## Finding the biaxial strain in the (001) plane that gives BaMoO4 (I4_1/a) a chosen strain normal to the plane

Target: a strain normal to the plane of -1.48 % ± 0.30 % for BaMoO4 (I4_1/a). Setting varied: biaxial strain in the (001) plane. Method: r2SCAN, run in VASP 6.6.1. Only the settings -3, -1.5, +1.5 and +3 % are available for runs.

First run: -3 %, giving 3.28 %. So far the value is too high, and a crystal that is stretched in a plane usually gets thinner across it. Hence the next run uses +1.5 %. Result: -1.53 %. At +1.5 % the value is -1.53 %, which meets the target of -1.48 %. The search took two runs.